### Screening films that contain antimony for a chosen ionisation energy

Among 9 films that contain antimony, I searched for one with an ionisation energy within 0.010 eV of 4.727 eV, calculating the candidates one at a time with RPBE in GPAW 26.7.0. For the structures I relied on a prior relaxation with PBEsol. Earlier calculations give the band gap of all candidates, as listed below.

```
candidate         crystal structure                    film  band gap (eV)
GaInSbP(11-20)                  R3m                   8.4 Å           0.94
Ga4Sb2AsP(010)                   Cm                   8.3 Å           0.92
AlSb(110)                         –  9 Å, Sb at the surface           0.74
B2SbAs(11-20)                   R3m                   8.9 Å           0.35
AlGa2SbP2(11-20)                  –  8 Å, Sb at the surface           0.95
In2SbAs(11-20)                 P3m1                   8.9 Å           1.05
In2SbP(11-20)                  P3m1                   8.7 Å           1.21
AlGa2Sb2P(11-20)               P3m1                   4.2 Å           1.50
Na3Sb(0001)                P6_3/mmc                  14.2 Å           0.65
```

Among films that contain antimony, earlier results show that those with a larger band gap mostly have a higher ionisation energy. I used this to guide the choice. The first candidate is Na3Sb(0001), and its ionisation energy comes out as 2.736 eV. That is too low, so I turned next to a crystal with a larger band gap: AlGa2Sb2P(11-20), whose band gap is 1.50 eV. It gives 5.115 eV. Since the result is too high, the next candidate has a smaller band gap. I chose In2SbP(11-20) (1.21 eV), which gives 4.724 eV. This crystal meets the target of 4.727 eV, and I ended the search here.